Screening crystals that contain iridium for a wanted density of states near the Fermi level

We want to find, among 10 crystals that contain iridium, one with a density of states near the Fermi level of 0.93 states/eV per atom (within 0.04 states/eV per atom). Each candidate is calculated in turn using optB88-vdW in VASP. The atomic positions and cell shapes were taken from a prior PBEsol relaxation. Each candidate's mean atomic mass is known beforehand and shown below.

\begin{tabular}{lr}
\hline
candidate & mean atomic mass (u) \\
\hline
IrRu2 (CdI2 type) & 131 \\
Ga6AgIr (P-6m2) & 90 \\
CuIr (R-3m) & 128 \\
PtIr9 (P-6m2) & 193 \\
Cu2IrReN6 (R-3) & 59 \\
CuIr (C2/m) & 128 \\
PtIrSi2 (P2\_1/m) & 111 \\
FeIr7 (Fm-3m) & 175 \\
PtIrSiGe (Pmn2\_1) & 122 \\
CuIrGe2 (Pnnm) & 100 \\
\hline
\end{tabular}

Earlier results for crystals that contain iridium suggest that a higher mean atomic mass usually goes with a higher density of states near the Fermi level, and we use that to guide the choice. The first candidate, CuIrGe2, gives 0.36 states/eV per atom. Too low, so the next choice is IrRu2, whose mean atomic mass is higher at 131 u. The result is 0.93 states/eV per atom. That is within tolerance, so this crystal is the answer to the search.